What share of Si replaced by Sn brings the mean nearest-neighbour distance of Si (diamond) to 2.6647 Å? We accept anything within 0.0070 Å and find it with PBEsol calculations in VASP. Keep in mind that runs are possible only at 0, 12.5, 62.5, 75 and 100 %, and at no other setting.

First we try 62.5 %. The result is 2.6455 Å.

That falls short of the target. Since one run can't show the direction, we also try 75 %, which gives 2.6824 Å. We end up with 62.5 % and 75 %, two neighbouring settings whose results bracket 2.6647 Å without either falling within the tolerance. The closer one is 75 %, at 2.6824 Å. A straight line between them crosses the target at about 69 %.